## Setting the strain normal to the plane of SiC (R3m) by varying the biaxial strain in the (0001) plane

The biaxial strain in the (0001) plane at which the strain normal to the plane of SiC (R3m) reaches 0.33 %, within 0.03 %, is sought by calculations with MEAM in LAMMPS. Calculations are available for -1, -0.5, +0.5 and +1 % only.

At +1 %, the first run yields -0.24 %. So far the value is too low. -0.5 % is tried next, since a crystal that is stretched in a plane usually gets thinner across it. It gives 0.15 %. A straight line through the last two runs reaches the target at about -1.19 %. The nearest available setting, -1 %, gives 0.32 %. With this, the tolerance is satisfied. In total, three runs were made.